The question is which share of Sn replaced by Ca brings the volume per atom of SnSe (rock salt) to 26.8 Å³, within 0.1 Å³. Calculations with r2SCAN in VASP 6.6.1 answer it. The available settings are 0, 25, 50, 75 and 100 %. No others can be run.

The first run, at 100 %, gives 26.2 Å³. The first setting lay at the edge of the range. The resulting value was too low. The search could only continue in one direction. It continued with 75 %. The value there is 26.5 Å³. A straight line through the last two results points to roughly 50 %. The next run uses 50 %, the nearest setting. It yields 26.8 Å³. This is within the tolerance. The search ends.

Run log, in order of execution:

```
share replaced (%),volume per atom (Å³)
100,26.2
75,26.5
50,26.8
```